Using PBEsol in GPAW, the biaxial strain in the (010) plane is varied until the strain normal to the plane of TiTa2VC4 (Pmmm) lies within 0.050 % of 0.368 %. The available settings were limited to -1.6, -0.8, +0.8 and +1.6 %.

At +0.8 %, the first run yields -0.257 %. With the value too low, the choice of the next setting follows from the fact that a crystal that is stretched in a plane usually gets thinner across it. It is -1.6 %, with a result of 0.526 %. According to a straight line through the two latest runs, the target should be met near -1.12 %. The nearest setting, -0.8 %, gives 0.265 %. The search ends without a match. Settings -1.6 % and -0.8 % are neighbours and their results bracket 0.368 %, yet both fall outside the tolerance. Of the two, -0.8 % comes closest at 0.265 %. Linear interpolation puts the target at about -1.12 %.

Below, the runs are collected in the order in which they were performed.

\begin{tabular}{lr}
\hline
strain (\%) & normal strain (\%) \\
\hline
0.8 & -0.257 \\
-1.6 & 0.526 \\
-0.8 & 0.265 \\
\hline
\end{tabular}